The search covers 12 crystals of space group P-3m1 and seeks a minimum direct gap of 5.06 eV, within 0.20 eV, using HSE06 in the unnamed plane-wave code for one candidate after another. The geometries rest on a prior relaxation with PBEsol, a different method from the one used for the values. For every candidate, the mean atomic mass is already known and appears in the table.

| candidate | mean atomic mass (u) |
|---|---|
| Sc2GaN3 | 33.6 |
| SiGeO4 | 27.5 |
| Sr3As2 | 82.5 |
| WMo2O9 | 43.3 |
| ZrSiO4 | 30.6 |
| TiSiO4 | 23.3 |
| Mg2ZnO3 | 27.0 |
| GaInN2 | 53.1 |
| Y2S3 | 54.8 |
| LaIn2N3 | 68.4 |
| ScInN2 | 46.9 |
| Sc2InN3 | 41.1 |

Earlier results for crystals of space group P-3m1 show that those with a higher mean atomic mass mostly have a smaller minimum direct gap. This guides the choice of candidates. A calculation for Sc2GaN3, the first candidate, gives a minimum direct gap of 3.21 eV. The result falls short of the target. The search moves to a lower mean atomic mass and takes TiSiO4 (23.3 u), which gives 4.94 eV. The crystal therefore fits the target, which ends the search.